Finding the biaxial strain in the (001) plane at which HfWO4 (Pmn2_1) reaches a target volume per atom

Using SIESTA 5.4.2 with WC, we search for the biaxial strain in the (001) plane that gives HfWO4 (Pmn2_1) a volume per atom of 11.75 Å³, accepting any result within 0.01 Å³ of this value. The setup permits computations at -1.2, 0, +1.2 and +2.4 %, and no further settings are included in the series.

The search opens with a run at 0 %, which gives 11.84 Å³.

As the current result is too high and stretching a crystal usually gives it more volume, the search continues on the side this indicates, with -1.2 %. That run gives 11.74 Å³. That is close enough to the target, so the search stops at this point, having taken two runs.